The aim is a uniaxial stress of −3.9 GPa (tolerance 0.8 GPa) for TiSi2 (Fddd), to be reached by varying the strain along [001] under uniaxial stress. Calculations use PBEsol in GPAW. Runs can be carried out only at -2, -1, +1 and +2 %, with no intermediate settings.

A first calculation at +2 % returns 7.7 GPa. The value obtained so far is too high. It is known that more stretching needs more tensile stress, so the search moves to +1 % and obtains 4.0 GPa. A linear estimate from the last two points places the target near −1.1 %. We run the closest setting, −1 %, and obtain −4.3 GPa. The search is complete after three runs, since this value matches the target within the tolerance.